I looked for the strain along [110] under uniaxial stress at which the uniaxial stress of Sc3AlN4 (P4/mmm) reaches 7.98 GPa, within 1.00 GPa, by calculating it with PET-OMAD-S+D3(BJ) in UPET. Only -2.4, -1.2, +1.2 and +2.4 % can be used as settings.

At +1.2 %, the first calculation yields 4.69 GPa.

The value so far is too low. Since more stretching needs more tensile stress, I moved to +2.4 %, which gave 8.63 GPa.

That is close enough to the target of 7.98 GPa, and no further runs were needed.